Goal: find the biaxial strain in the (0001) plane that brings the minimum direct gap of InSe (R3m) to 0.95 eV, give or take 0.02 eV. Method: B3LYP, code: VASP 6.6.1. We did not relax the structures again here. They come from an earlier relaxation with PBE+D3(BJ). Runs are possible only at -0.75, 0, +0.75 and +1.5 %.

Our first setting is 0 %. It gives 1.26 eV. That is too high, and a single run does not tell us which way to go, so we make a second run at -0.75 %. It gives 1.41 eV. Fitting a straight line to the last two runs gives an estimate of about +1.55 %. We take +1.5 %, as close as we can get, and obtain 0.95 eV. That is close enough to 0.95 eV to count, so the search ends after three runs.

To keep the record complete, every run described above appears in the table below, earliest first.

| strain (%) | minimum direct gap (eV) |
|---|---|
| 0 | 1.26 |
| -0.75 | 1.41 |
| 1.5 | 0.95 |